**Tuning the pressure of CoPdO2 (R-3m) by isotropic strain**

This section asks which isotropic strain gives CoPdO2 (R-3m) a pressure of -6.8 GPa, within 0.3 GPa, and answers it with PBE calculations in the unnamed code. Calculations can be done at -3.53, -3.19, -1.51, -0.46, +1.13 and +1.4 % and at no other setting.

The first run, at -3.53 %, gives 29.0 GPa. It is known that compressing the lattice raises the pressure. With the current value too high, the search continues at -1.51 %, which yields 10.5 GPa. A straight line through the two latest results crosses the target near +0.38 %. The closest available setting is +1.13 %, and it yields -6.3 GPa. The direction was right, but the step was too short. A run further on, at +1.4 %, gives -7.7 GPa. The results for the adjacent settings +1.13 % and +1.4 % enclose -6.8 GPa, yet each lies outside the tolerance. The closest result belongs to +1.13 % and amounts to -6.3 GPa. Joining the two results by a straight line gives an estimate of about +1.23 % for the target.

The table below lists every run described above, in the order in which it was made.

\begin{tabular}{lr}
\hline
strain (\%) & pressure (GPa) \\
\hline
-3.53 & 29.0 \\
-1.51 & 10.5 \\
1.13 & -6.3 \\
1.4 & -7.7 \\
\hline
\end{tabular}